### The biaxial strain in the (010) plane at which Zr2Cu (C2/m) reaches a chosen density

Problem: find the biaxial strain in the (010) plane for which the density of Zr2Cu (C2/m) is 7.325 g/cm³, within 0.009 g/cm³. Method: calculations with PET-OMAD-S, carried out in UPET. Calculations can only be carried out at the following settings: -3.6, -2.4, -1.2 and 0 %.

The search begins with a run at 0 %, which gives 7.261 g/cm³. The value so far is too low. Since stretching a crystal usually lowers its density, the next setting to try is −2.4 %, which gives 7.393 g/cm³.

A straight line through the last two runs reaches the target at about −1.2 %. The nearest available setting is −1.2 %, which gives 7.325 g/cm³. That result is close enough to 7.325 g/cm³, and the search stops after three runs.